The task is to find the strain along [1-100] under uniaxial stress that puts the minimum optical phonon frequency of LiAlO2 (R-3m) at 280.20 cm⁻¹, with a tolerance of 1.00 cm⁻¹. We calculate with rigid-ion Morse, using LAMMPS. The available settings are 0, +0.8, +1.6 and +2.4 %. There are no runs at any other setting.

At 0 %, the result is 297.94 cm⁻¹. We started at one end of the settings and landed too high. So the search continues on the only side left, with +1.6 %, giving 279.72 cm⁻¹. That is within the tolerance, so the search stops here.